**Which of the crystals of space group Cmmm that contain nickel reaches a chosen Debye temperature**

Using EAM in LAMMPS, we calculate the Debye temperature of 10 crystals of space group Cmmm that contain nickel one after the other until one reaches 434.03 K within 6.00 K.

The following table lists the mean atomic mass of each candidate, which is known beforehand.

\begin{tabular}{lr}
\hline
candidate & mean atomic mass (u) \\
\hline
Ni3Pd & 70.6 \\
Co2NiPd & 70.7 \\
Fe2NiPt & 91.4 \\
Fe2Ni9Pd & 62.2 \\
Ni2PdPt & 104.7 \\
Fe2Ni9Pt & 69.6 \\
Fe3Ni2Pt & 80.0 \\
NiCu9Pt2 & 85.1 \\
Fe7Ni & 56.2 \\
CoNiPt2 & 126.9 \\
\hline
\end{tabular}

The choice of the next candidate follows a trend seen in earlier results for crystals of space group Cmmm that contain nickel: a higher mean atomic mass mostly comes with a lower Debye temperature.

For NiCu9Pt2, our first candidate, the calculation yields 321.03 K. We are below the target and move to Fe2Ni9Pd, whose mean atomic mass of 62.2 u is lower. This gives 406.38 K. The value lies below the target. We therefore choose Fe7Ni, with a lower mean atomic mass of 56.2 u, and obtain 442.89 K. After three runs, the search ends without a match. The results so far, together with the rule that guides the search, place the wanted crystal at a mean atomic mass between 56.2 u and 62.2 u, but none of the untried candidates falls in that range. The closest result belongs to Fe7Ni, at 442.89 K.